# BaCaNb2O6 (P4/mmm): choice of biaxial strain in the (001) plane for a target mean nearest-neighbour distance

This entry looks for the biaxial strain in the (001) plane at which BaCaNb2O6 (P4/mmm) has a mean nearest-neighbour distance of 2.167 Å, within 0.001 Å. The runs use PBEsol in Quantum ESPRESSO 7.5. The choice of setting is limited to -3, -2, -1 and 0 %.

At -2 %, the first result is 2.151 Å.

A value that is too low calls for a change of setting. It is known that stretching a crystal usually moves its atoms apart. This points to 0 %. With 0 %, the value is 2.167 Å.

The search ends here, after two runs. The result is within the tolerance.